**Finding a crystal with a given c-axis product of resistivity and mean free path among crystals of space group P-3m1 that contain carbon**

The aim was to find, among 10 crystals of space group P-3m1 that contain carbon, a crystal with a c-axis product of resistivity and mean free path of 10.6 ×10⁻¹⁶ Ω m² within 0.6 ×10⁻¹⁶ Ω m². Calculations used PBEsol in VASP, one candidate after another. The candidates and their volume per atom, taken from earlier calculations, are given below.

\begin{tabular}{lr}
\hline
candidate & volume per atom (Å³) \\
\hline
ZrNb2C3 & 11.53 \\
Nb2C & 13.79 \\
Hf2TaC3 & 11.74 \\
CrMoC2 & 9.25 \\
Hf2TiC2N & 11.22 \\
Hf2CO & 11.86 \\
Hf2TiC3 & 11.46 \\
HfNb2C3 & 11.37 \\
Sc2C & 17.59 \\
TiNb2C3 & 10.65 \\
\hline
\end{tabular}

The choice of candidates followed a trend from earlier results for crystals of space group P-3m1 that contain carbon. In these, the volume per atom and the c-axis product of resistivity and mean free path mostly rise together. The first calculation, for Hf2CO, gives 11.6 ×10⁻¹⁶ Ω m². To lower the result, we chose ZrNb2C3, whose volume per atom is smaller (11.53 Å³). This gives 11.3 ×10⁻¹⁶ Ω m². The result exceeds the target. HfNb2C3, with its smaller volume per atom of 11.37 Å³, gives 13.1 ×10⁻¹⁶ Ω m². The result for HfNb2C3 moved away from the target, against the rule of thumb. The volume per atom is not all that counts. To lower the result, we chose Hf2TiC2N, whose volume per atom is smaller (11.22 Å³). This gives 25.2 ×10⁻¹⁶ Ω m². With Hf2TiC2N, the value moved away from the target. The volume per atom is therefore not all that matters, and we continued the search. To lower the result, we chose CrMoC2, whose volume per atom is smaller (9.25 Å³). This gives 10.6 ×10⁻¹⁶ Ω m². The result is within the tolerance, so the search ends with this crystal after five runs.